Question: at which strain along [100] under uniaxial stress does the uniaxial stress of AlIn2As3 (Pm) reach 0.865 GPa, within 0.200 GPa? We answer this with PBEsol calculations in VASP. Runs are only possible at -2.4, -1.2, +1.2 and +2.4 %.

At -2.4 %, the first calculation gives -1.917 GPa.

So far the result is too low. From physics, more stretching needs more tensile stress. The next setting is chosen on the side this points to. +1.2 % gives 0.969 GPa. That is close enough to 0.865 GPa. We stop after two runs.